**Search of crystals that contain tungsten for a set value of density of states near the Fermi level**

Among 13 crystals that contain tungsten, one with a density of states near the Fermi level of 0.09 states/eV per atom is wanted, to within 0.02 states/eV per atom. The density of states near the Fermi level is obtained for each candidate in turn with rev-vdW-DF2, using VASP. All crystal structures were relaxed beforehand with PBEsol.

Each candidate is listed below together with its mean atomic mass, which is already known.

\begin{tabular}{lr}
\hline
candidate & mean atomic mass (u) \\
\hline
NbW2Si6 (Fmmm) & 70 \\
WB4 (Immm) & 45 \\
TaW2 (Fmmm) & 183 \\
NbWSi3Ge (Amm2) & 72 \\
TaAl6W (C2/m) & 66 \\
TiAl6W (C2/m) & 49 \\
WN (WC type) & 99 \\
WMoB8 (C2/m) & 37 \\
TiWPC (R3m) & 69 \\
Ti2TaNbW4 (P2/m) & 138 \\
WB2 (R-3m) & 68 \\
HfWS4 (P-4m2) & 82 \\
CrWSi4 (C2/m) & 58 \\
\hline
\end{tabular}

Among crystals that contain tungsten, a higher mean atomic mass has mostly gone with a higher density of states near the Fermi level in earlier results, and the choice of candidates is guided by this.

The first calculation, for WN, yields 0.50 states/eV per atom. The value is too high. A crystal with a lower mean atomic mass is taken next, WB4 (45 u), and gives 0.08 states/eV per atom. This is the crystal sought, as its value is close enough to 0.09 states/eV per atom.